The aim is to find the share of Pd replaced by Ru at which the volume per atom of Pd (fcc) reaches 15.318 Å³ within 0.080 Å³. Each run uses PBE in GPAW 26.7.0. Only the settings 0, 25, 50, 75 and 100 % are available for calculation.

Run 1 is at 50 % and gives 14.468 Å³.

This is below the target. Since one run gives no direction, a second is made at 75 %. The result is 14.075 Å³.

This step went the wrong way. At 25 %, on the opposite side, the result is 14.874 Å³.

The change was in the right direction but too small. A run further on, at 0 %, gives 15.315 Å³.

This is within the tolerance. The search is complete.